The aim is to find, by calculation with PBE in Quantum ESPRESSO, the biaxial strain in the (001) plane for which the band gap of Hf2GeSnO8 (Immm) equals 2.024 eV within 0.020 eV. Calculations are available at -2.4, -1.6, -0.8 and 0 % and at no other settings.

A first calculation is made at -1.6 % and returns 2.154 eV. The value exceeds the target, but one run alone does not reveal which way the setting should change. A second run at 0 % gives 1.886 eV. A linear estimate from the last two results puts the target near -0.82 %. The closest setting that can be used is -0.8 %, where the result is 2.023 eV. Here the result agrees with the target of 2.024 eV to within the tolerance, and the search closes after three runs.

Each of the runs discussed so far appears in the table that follows, arranged in order of execution.

| strain (%) | band gap (eV) |
|---|---|
| -1.6 | 2.154 |
| 0 | 1.886 |
| -0.8 | 2.023 |